# A target formation energy among crystals that contain tantalum

Among 13 crystals that contain tantalum, we look for a formation energy of -0.5473 eV/atom, within 0.0200 eV/atom. Calculations with PBE+D3(BJ) in VASP handle one candidate at a time.

Previous work has computed the mean nearest-neighbour distance for each candidate. The table collects these values.

\begin{tabular}{lrr}
\hline
candidate & structure & mean nearest-neighbour distance (Å) \\
\hline
TaWMo2Se3S5 & Pm & 2.44 \\
TaMo3S8 & Pmm2 & 2.41 \\
TaSnSe4 & P-6m2 & 2.68 \\
TaNbPt2Se7S & Pm & 2.50 \\
TaGaSe2S2 & Pm & 2.43 \\
Ta2Pt2Se3S5 & Pm & 2.45 \\
TaNb3Br4N4 & P3m1 & 2.25 \\
TaMoSe2S2 & Pm & 2.47 \\
TaWMo2Se8 & P-6m2 & 2.55 \\
Ta2AlBiSe8 & P2 & 2.57 \\
TaSn2Te3Se3 & P3m1 & 2.77 \\
TaMoAs2Cl2 & Cm & 2.48 \\
ZrTaW2Se8 & Pmm2 & 2.57 \\
\hline
\end{tabular}

For crystals that contain tantalum, the mean nearest-neighbour distance and the formation energy tend to rise together. Earlier results show that a larger mean nearest-neighbour distance mostly means a higher formation energy. The search follows that hint. We start with TaGaSe2S2. The calculation gives -0.6883 eV/atom. That is too low, so the next candidate should have a larger mean nearest-neighbour distance. The choice is TaNbPt2Se7S, whose mean nearest-neighbour distance is 2.50 Å. It gives -0.5438 eV/atom. That makes this crystal the answer. It took two runs to find it.